The question here is which of the 14 crystals of space group R3m that contain sulfur comes to an elastic constant C44 of 28.8 GPa, to within 1.0 GPa. Calculations are done one candidate at a time, with PET-OMAD-S+D3(BJ) in UPET. Earlier calculations give the following values of formation energy for the candidates:

```
candidate,formation energy (eV/atom)
Cd5Te2Se2S,-0.407
Mg5TeS4,-1.315
ScBi2SbS6,-0.838
Mg2Cd2TeS3,-0.938
InAs3Se3S3,-0.262
Sb2TeSeS,-0.200
Zn4CdS5,-0.813
Zn7Se3S4,-0.747
Be3CdSe3S,-0.703
Sb2Te2S,-0.173
Zn5Te2Se2S,-0.498
As2Te2S,-0.060
Bi2TeSeS,-0.328
BiSb3S6,-0.401
```

Earlier work on crystals of space group R3m that contain sulfur suggests that their formation energies and elastic constants C44 mostly rise together, a higher formation energy going with a higher elastic constant C44. That guided the selection here.

The first candidate is Cd5Te2Se2S, with an elastic constant C44 of 10.5 GPa. To bring the value up, a candidate with a higher formation energy is needed. As2Te2S, whose formation energy is −0.060 eV/atom, gives 44.6 GPa. Draw a straight line through the last two results. It reaches the target near a formation energy of −0.221 eV/atom. The closest remaining candidate is Sb2TeSeS (−0.200 eV/atom), and it gives 40.9 GPa. The value is above the target, so BiSb3S6 is chosen for its lower formation energy of −0.401 eV/atom. Its result is 33.2 GPa. The search was closed at this point. Its rule, together with the values found so far, narrows the formation energy of the crystal sought to between −0.407 eV/atom and −0.401 eV/atom. None of the candidates still untried lies within that range, and the closest result remains BiSb3S6's, at 33.2 GPa.